Runs with PBEsol in the unnamed code are used to find the share of Al replaced by In at which Al2GaAsP2 (Cm) reaches a transverse speed of sound of 2.865 km/s. A deviation of up to 0.050 km/s is accepted. The runs are limited to 0, 25, 50, 75 and 100 %.

The search begins with a run at 0 %, which gives 3.646 km/s. The first run sat at the edge of the available settings. Its value came out too high. All remaining candidates lie on one side, and 50 % is next. It yields 3.045 km/s. A linear estimate from the last two runs points to about 65 %. We run at 75 %, the closest setting available. The result is 2.831 km/s. The result lies within the tolerance. No further runs are needed.